This search runs through 13 crystals of space group P4/nmm one at a time, calculating the maximum zone-centre phonon frequency without LO shift with SevenNet-0 in SevenNet 0.13.0, until one gives 277.4 cm⁻¹ within 8.0 cm⁻¹. For each candidate, the mean atomic mass is known in advance. The table lists it.

| candidate | mean atomic mass (u) |
|---|---|
| ZrNbN2 | 53.0 |
| EuPdPtAs2 | 120.7 |
| BaCdAsF | 85.9 |
| NiPtGe | 108.8 |
| PrMg2Al2 | 48.7 |
| YMoSi | 71.0 |
| YAlPt2P | 107.4 |
| ZrPdP2 | 64.9 |
| SrAgOF | 57.6 |
| BaZnNF | 58.9 |
| BaCdSbF | 97.6 |
| TiMnCo4Pb2 | 94.1 |
| LaRuSi | 89.4 |

Previous results on crystals of space group P4/nmm indicate that the maximum zone-centre phonon frequency without LO shift is mostly lower when the mean atomic mass is higher. This trend directs the search. For ZrNbN2, the first candidate, the maximum zone-centre phonon frequency without LO shift is 468.2 cm⁻¹. Above target, so the next candidate is YAlPt2P, with a higher mean atomic mass of 107.4 u. It gives 310.2 cm⁻¹. A straight line through the last two results puts the target at a mean atomic mass of about 118.7 u. Of the remaining candidates, EuPdPtAs2 comes nearest (120.7 u) and gives 209.4 cm⁻¹. Fitting a straight line to the last two points places the target near a mean atomic mass of 111.7 u. NiPtGe, with 108.8 u, is nearest among those left and yields 271.3 cm⁻¹. With this result inside the tolerance, the crystal is identified and the search is complete after four runs.